The aim is to find the biaxial strain in the (001) plane at which Cd2HgS3 (I-4m2) has an in-plane stress of -0.416 GPa, to within 0.090 GPa. Each run uses r2SCAN in VASP. Results can be obtained at -2, -1, +1 and +2 %, but not at intermediate settings.

At -2 %, the starting point, the result is -0.930 GPa.
The value so far is too low. Since more stretching needs more tensile stress, the next setting is +1 %. It gives 0.423 GPa.
By a linear estimate from the two most recent runs, the target lies at about -0.9 %. At -1 %, the nearest available setting, the result is -0.452 GPa.
This meets the tolerance. The search is complete.